### Which biaxial strain in the (001) plane gives V2O5 (P2_1/m) the wanted density

For V2O5 (P2_1/m), the biaxial strain in the (001) plane is changed until the density comes to 4.02 g/cm³, within 0.01 g/cm³. Method: PET-OMAD-S+D3(BJ). Program: UPET. Runs are available only at -2.4, -1.2, 0, +1.2 and +2.4 %.

The first run is at 0 %. It gives 3.94 g/cm³. So far the value is too low. The search moves to -1.2 % because stretching a crystal usually lowers its density. Result: 3.98 g/cm³. By a straight line through the last two results, the target lies near -2.4 %. So the next run is at -2.4 %. It gives 4.02 g/cm³. That is close enough to 4.02 g/cm³. Search done after three runs.